## Tuning the maximum zone-centre phonon frequency without LO shift of Si3N4 (P6_3/m) by pressure

At what pressure does the maximum zone-centre phonon frequency without LO shift of Si3N4 (P6_3/m) reach 1067.8 cm⁻¹, within 2.0 cm⁻¹? Calculations with PBEsol in VASP were used to find out. Bear in mind that we can only look at 0, 3, 6 and 9 GPa, since those are the settings for which runs can be done here.

The first run, at 0 GPa, gives 1040.5 cm⁻¹. The first run sat at one end of the available settings and its value came out too low. That leaves only the settings on one side, so the next run uses 6 GPa, which gives 1069.0 cm⁻¹.

At 6 GPa the result is 1069.0 cm⁻¹, close enough to 1067.8 cm⁻¹. The search took two runs. To hit 1067.8 cm⁻¹ exactly, interpolation between the runs suggests a setting of about 5.75 GPa.